Which of 8 silicon-doped crystals that contain sulfur has a substitution energy of 2.8 eV, to within 0.2 eV? Each candidate is calculated in turn with PBE in VASP 6.6.1.

The change in volume per atom of each candidate, known from earlier calculations, is listed below.

| candidate | crystal structure | defect | change in volume (%) |
|---|---|---|---|
| AlCuS2 | I-42d | Si-doped, cell of 32 atoms | 0.4 |
| Cu3AsS4 | Pmn2_1 | Si-doped, cell of 32 atoms | -1.2 |
| AlGaCu2S4 | I-4 | Si-doped, cell of 32 atoms | 0.6 |
| Cs2TiPS | Pmmm | Si-doped, cell of 25 atoms | 0.6 |
| Hf3As2S3 | P-62m | Si-doped, cell of 24 atoms | -0.6 |
| Ag3SbS3 | R3c | Si-doped, cell of 28 atoms | -0.7 |
| Ag3AsS4 | P-43m | Si-doped, cell of 32 atoms | -1.3 |
| Li2Mg3As2S | P4/mmm | Si-doped, cell of 32 atoms | 0.2 |

Earlier results for silicon-doped crystals that contain sulfur show that those with a larger change in volume per atom mostly have a higher substitution energy, which guides the choice of candidate.

First, Si-doped Ag3SbS3 is calculated: 0.3 eV. Too low, so Si-doped Li2Mg3As2S is chosen next for its larger change in volume per atom of 0.2 %. Its result is 1.9 eV. Since this lies below the target, the next candidate is Si-doped AlGaCu2S4, with a larger change in volume per atom of 0.6 %. It gives 2.8 eV. This is the crystal that matches 2.8 eV, so the search finishes here.